The aim is to find the pressure that gives GaAlN2 (P-4m2) a maximum zone-centre phonon frequency without LO shift of 712.7 cm⁻¹, within 3.0 cm⁻¹. This is worked out with a series of calculations using PBEsol in VASP. The possible settings are 0, 4, 8, 12 and 16 GPa. Runs at other values are not an option.

We start at 16 GPa and get 747.8 cm⁻¹. The opening run sat at one end of the range of settings, and its value was too high. With only one direction left to explore, we move to 12 GPa, which produces 733.8 cm⁻¹. The result moved toward the target without reaching it. A run further on, at 8 GPa, gives 719.1 cm⁻¹. This is closer, but not there yet. The next run goes further, to 0 GPa, and gives 686.8 cm⁻¹. With the target caught between 0 GPa and 8 GPa, 4 GPa is the natural next step. It gives 703.3 cm⁻¹. The search ends without a match. Settings 4 GPa and 8 GPa sit next to each other and bracket the target of 712.7 cm⁻¹, but both results miss it by more than the tolerance. Of the two, 8 GPa comes closer, with 719.1 cm⁻¹. Drawing a straight line between them puts the target at roughly 6.4 GPa.